### Screening crystals that contain silicon by transverse speed of sound

Here we search 17 crystals that contain silicon for a transverse speed of sound of 4.45 km/s, to within 0.10 km/s. Each candidate is calculated in turn with SevenNet-0, using SevenNet 0.13.0.

Earlier calculations already give the mean nearest-neighbour distance of each candidate:

```
candidate     structure  mean nearest-neighbour distance (Å)
SiGeSn2O8            Pm                                1.918
CoSiGe           P4/nmm                                2.374
HfSiSn2O8            P2                                1.918
ZrSiS4         I4_1/amd                                2.214
WSi2             P6_222                                2.574
Si8Ge5C             R3m                                2.307
Si5Sn2C           P-42m                                2.157
TiRu2MoSi2       Pmc2_1                                2.467
Si7SnC8            P3m1                                1.911
Hf2TaNi2Si3          Cm                                2.427
In2SiGeO7            Cm                                1.772
Cd2SiGeO6            R3                                1.912
Si2GePbO8          C2/m                                1.849
ZrTaSi4            C2/m                                2.544
Mg4Si2GeSnN8         P1                                1.881
Si7Sn             P-4m2                                2.392
LaNi2SiGe          I4mm                                2.515
```

The choice is guided by a trend seen earlier for crystals that contain silicon: those with a larger mean nearest-neighbour distance tend to have a lower transverse speed of sound.

Candidate one is Si8Ge5C, and it gives 3.04 km/s. Below target. Next is Mg4Si2GeSnN8, chosen for its smaller mean nearest-neighbour distance (1.881 Å), and it gives 4.42 km/s. That matches 4.45 km/s closely enough, so this crystal is the one.